Locating a target mean nearest-neighbour distance for HfO2 (P2_1/c) by varying the biaxial strain in the (001) plane

The question is at which biaxial strain in the (001) plane the mean nearest-neighbour distance of HfO2 (P2_1/c) reaches 2.051 Å, to within 0.004 Å. Calculations with Quantum ESPRESSO at the PBEsol level are used to answer it. Calculations are, however, available only at -3, -1.5, 0, +1.5 and +3 %, so the answer must be drawn from these settings alone.

At +3 %, the calculation yields 2.112 Å.

0 % is the setting taken next. The reasoning is straightforward: the value is at present too high, and stretching a crystal usually moves its atoms apart. At 0 % the calculation gives 2.073 Å.

On a linear estimate, the target should be met at approximately −1.7 %. The closest setting on offer is −1.5 %, and there the result is 2.051 Å.

This falls within the tolerance, and the search concludes after three runs.